Finding the share of Ni replaced by Zn at which TiNi4SiO8 (F-43m) reaches a target maximum zone-centre vibration frequency

Which share of Ni replaced by Zn gives TiNi4SiO8 (F-43m) a maximum zone-centre vibration frequency of 744.25 cm⁻¹? We accept results within 4.00 cm⁻¹. The calculations use the chgnet package with CHGNet 0.3.0. Only a fixed set of settings can be used. These are 0, 25, 50, 75 and 100 %.

The first setting is 0 %. It gives 661.73 cm⁻¹.

The first run already sat at an end of the range and came out too low. So the search can only move in one direction. We try 50 % next. It gives 716.47 cm⁻¹.

A linear estimate puts the target at about 75 %. We choose the nearest setting, 75 %. The run gives 728.28 cm⁻¹.

We moved the right way but not far enough. At 100 % we get 744.28 cm⁻¹.

The result lies within the tolerance of the target value. We stop.